The task: among 12 crystals of space group P3m1, find one with an elastic constant C12 of 150.7 GPa, give or take 6.0 GPa. Each candidate is calculated separately with PET-OMAD-S, using UPET.

The table below lists the mean nearest-neighbour distance of each candidate, known from earlier calculations.

| candidate | mean nearest-neighbour distance (Å) |
|---|---|
| GeSn2Pb | 2.73 |
| Zr2HfTaN4 | 2.22 |
| GaIn5Sb6 | 2.78 |
| GaB3Sb2N2 | 1.92 |
| Cd2HgSe3 | 2.64 |
| AlIn2Sb3 | 2.74 |
| Al3Ga3Sb5P | 2.58 |
| AlGa2P3 | 2.36 |
| HgPb2TeS2 | 2.73 |
| Si3GeSn2 | 2.48 |
| HfTaV2N4 | 2.11 |
| Cd5HgSeS5 | 2.54 |

To choose the next candidate, we use a trend from earlier results for crystals of space group P3m1: where the mean nearest-neighbour distance is larger, the elastic constant C12 is mostly lower.

As a first try we take Al3Ga3Sb5P. The calculated elastic constant C12 is 33.7 GPa. This is too low, so a crystal with a smaller mean nearest-neighbour distance is chosen next: Cd5HgSeS5, with a mean nearest-neighbour distance of 2.54 Å. It gives 50.2 GPa. Being below the target, the result points to a smaller mean nearest-neighbour distance. For Si3GeSn2 (mean nearest-neighbour distance 2.48 Å), the calculation gave 39.6 GPa. The value for Si3GeSn2 went the wrong way. This shows that the mean nearest-neighbour distance is only a rough guide. Since the result is too low, AlGa2P3 comes next. Its mean nearest-neighbour distance of 2.36 Å is smaller. The calculation gives 50.2 GPa. Being below the target, the result points to a smaller mean nearest-neighbour distance. For HfTaV2N4 (mean nearest-neighbour distance 2.11 Å), the calculation gave 178.9 GPa. Drawing a straight line through the last two points, we expect the target near a mean nearest-neighbour distance of 2.16 Å. The closest candidate left is Zr2HfTaN4, at 2.22 Å. Its result is 151.8 GPa. So this crystal is the one we were looking for.